Screening of crystals of space group P4/mbm for a specified mean nearest-neighbour distance

To find which of 10 crystals of space group P4/mbm reaches a mean nearest-neighbour distance of 2.0663 Å to within 0.0300 Å, candidates were calculated in turn using PBEsol as implemented in CP2K. For all candidates, the mean atomic mass is known beforehand, as shown below.

| candidate | mean atomic mass (u) |
|---|---|
| LuB2C2 | 44.12 |
| Lu2AgGe2 | 120.61 |
| SrHfO3 | 62.82 |
| OsRe2B2 | 116.85 |
| CoRe2B2 | 90.59 |
| WSe3 | 105.19 |
| FeRe2B2 | 89.98 |
| Sc2Pd2Pb | 101.99 |
| Y2AgGe2 | 86.19 |
| Lu2Pd2Pb | 154.00 |

Among crystals of space group P4/mbm, a higher mean atomic mass has in earlier results mostly gone with a larger mean nearest-neighbour distance, which served as a guide in choosing the next candidate.

For Lu2Pd2Pb, the first crystal calculated, the mean nearest-neighbour distance is 2.8561 Å. The value being too high, the search turns to CoRe2B2, which has a lower mean atomic mass (90.59 u). Its calculated value is 2.0669 Å. Its result meets the target of 2.0663 Å within the tolerance, which identifies it as the crystal sought.